# Searching crystals that contain tellurium for a given effective hole mass

This page records a search among 11 crystals that contain tellurium for an effective hole mass of 0.393 mₑ (tolerance 0.006 mₑ). Each candidate was calculated individually with r2SCAN as implemented in VASP.

The table below gives, for each candidate, the minimum direct gap obtained in earlier calculations.

| candidate | structure | minimum direct gap (eV) |
|---|---|---|
| AlInCu2Te4 | I-4 | 1.0 |
| Mg4Te2SeS | C2/m | 1.0 |
| MgZnCd2Te4 | Pm | 1.5 |
| Mg5HgTe6 | Cm | 2.1 |
| Cd4TeSe2S | Cm | 0.9 |
| Mg3Hg3Te5Se | P3m1 | 0.6 |
| BeHg2PbTe4 | R3m | 0.6 |
| Sc2Ge2Te4S | Cm | 1.3 |
| MgHgTe2 | P3m1 | 0.6 |
| ZnCd2HgTe4 | Pm | 0.8 |
| ZnBe2Cd2Te5 | R3m | 1.7 |

Among crystals that contain tellurium, a larger minimum direct gap has in earlier results mostly gone together with a larger effective hole mass, and the search makes use of this.

The search begins with BeHg2PbTe4, which gives 0.240 mₑ.

The value lies below the target. ZnBe2Cd2Te5, whose minimum direct gap is larger at 1.7 eV, is therefore calculated next and gives 0.322 mₑ.

As the result falls short of the target, the search moves to a larger minimum direct gap. The next candidate, Mg5HgTe6 (2.1 eV), yields 0.395 mₑ.

This crystal meets the target within the tolerance and is the one sought.